Looking among crystals that contain niobium for a given elastic constant C44

I look among 14 crystals that contain niobium for one with an elastic constant C44 of 87.84 GPa, to within 6.00 GPa. Each candidate is calculated in turn with PET-OMat-S in UPET.

For each candidate the volume per atom is already known from earlier calculations, as follows.

| candidate | volume per atom (Å³) |
|---|---|
| NbMoN (P4/nmm) | 12.7 |
| NbAlCoNi (P4mm) | 13.0 |
| Nb4VN5 (P-6m2) | 10.6 |
| Zr2NbCN2 (P-3m1) | 12.0 |
| NbN (I4_1md) | 11.1 |
| Nb6AlIn (Pm-3) | 18.3 |
| NbNiGe (P6_3mc) | 14.7 |
| Nb3Ge (Pm-3n) | 17.3 |
| Ta2Nb3 (R-3m) | 18.3 |
| TiNbRuN3 (P3m1) | 10.2 |
| Nb2Cu3 (I4/mmm) | 14.7 |
| Nb3Mo3CN5 (P4mm) | 10.6 |
| ZrTi3Nb2N6 (P3m1) | 10.5 |
| NbCoB (P-62m) | 11.1 |

I go by a trend from earlier results for crystals that contain niobium: the ones with a larger volume per atom mostly have a lower elastic constant C44. For Nb4VN5, the first candidate, the elastic constant C44 is 184.50 GPa. Above target, so I go to NbNiGe, with a larger volume per atom of 14.7 Å³, and get 87.95 GPa. This is the crystal sought. Search finished after two runs.